Our aim was to locate the biaxial strain in the (001) plane at which MnN (I4/mmm) has a density of 6.831 g/cm³, allowing a deviation of 0.020 g/cm³, and we did this through a series of PBEsol calculations in the unnamed code. Our runs are restricted to -1, 0, +1 and +2 %, which means any answer must come from among these points.

The first run, at +2 %, gave 6.531 g/cm³. Since stretching a crystal usually lowers its density, and the value found so far was too low, the search shifted to +1 %, where the result was 6.633 g/cm³. Drawing a straight line through the two most recent results puts the target near -0.9 %. We therefore chose -1 %, which is as close as the settings allow, and found 6.836 g/cm³. Since this is within the tolerance, the search was complete.